We look for a crystal with an effective electron mass of 0.41 mₑ, give or take 0.02 mₑ, among 10 crystals of two elements. The calculations use rSCAN in Quantum ESPRESSO and are done for one candidate at a time. A relaxation with PBEsol preceded these calculations and provided the crystal structures.

The table below lists the band gap for each candidate, taken from earlier calculations.

```
candidate          band gap (eV)
AgCl (rock salt)            1.39
KI (CsCl type)              4.05
AlN (wurtzite)              4.67
Y2O3 (P-3m1)                4.73
LiF (rock salt)            10.21
SiC (zinc blende)           1.74
La2O3 (P-3m1)               4.26
BN (wurtzite)               5.78
CdS (wurtzite)              1.50
CaBr2 (rutile)              4.98
```

For crystals of two elements, earlier results suggest that the effective electron mass tends to be larger when the band gap is larger. We let this guide the search.

For the first candidate, AgCl, we obtain an effective electron mass of 0.28 mₑ. The value falls short, which points to a crystal with a larger band gap. For CdS (band gap 1.50 eV) the calculation yields 0.14 mₑ. For CdS the result moved the wrong way. The band gap is a useful guide but not a complete one, so we continue. We are below the target, so we move to KI, with a larger band gap of 4.05 eV. Its result is 0.30 mₑ. The linear estimate from the last two results is a band gap of about 5.80 eV. We take BN, whose band gap of 5.78 eV is nearest, and obtain 0.41 mₑ. This is the crystal we were looking for, so the search ends after four runs.